Picking a crystal by its effective electron mass from sheets that contain magnesium

Which of these 11 sheets that contain magnesium has an effective electron mass of 0.457 mₑ, within 0.020 mₑ? We calculate the effective electron mass for one candidate at a time, using PBE+D3(BJ) in VASP.

The table below lists the band gap for each candidate, taken from earlier calculations.

```
candidate          form  band gap (eV)
Mg2ZnCl6   single layer           5.07
MgAl2S4    single layer           2.14
MgI2       single layer           3.62
MgPb3I8        2 layers           2.52
MgIn2Se4       2 layers           0.59
MgCdH4O4       2 layers           2.46
MgZnCl4        3 layers           4.37
MgHgI4         2 layers           1.77
MgH2O2         2 layers           3.36
MgCd2Cl6       3 layers           3.87
Mg4H2O5    single layer           2.63
```

Here is a helpful pattern from earlier results: among sheets that contain magnesium, the band gap and the effective electron mass mostly rise together. So we let the band gap guide our choice.

For MgAl2S4, the first one we try, the effective electron mass is 0.346 mₑ.

Since the result is too low, the next candidate should have a larger band gap. We take Mg4H2O5 (2.63 eV) and get 0.854 mₑ.

Following a straight line through the two latest results, we want a band gap near 2.25 eV. MgCdH4O4, with 2.46 eV, is the closest one left. It gives 0.446 mₑ.

This crystal meets the target of 0.457 mₑ, so no more candidates need to be checked. In total the search took three runs.